## Finding the right pressure for a chosen minimum direct gap in KAuSeO6 (P312)

The question here is which pressure brings the minimum direct gap of KAuSeO6 (P312) to 1.617 eV, within 0.008 eV. We answer it with PBE calculations in ABINIT. The possible settings are 0, 4, 8 and 12 GPa. Runs at other values are not an option.

To begin with, a run at 0 GPa gives 1.489 eV.

The opening run sat at one end of the range of settings, and its value was too low. With only one direction left to explore, we move to 4 GPa, which produces 1.572 eV.

The linear estimate from the last two runs is about 6.2 GPa. The nearest setting to that is 8 GPa, and the run there gives 1.622 eV.

That is within the tolerance, so the search ends here after three runs.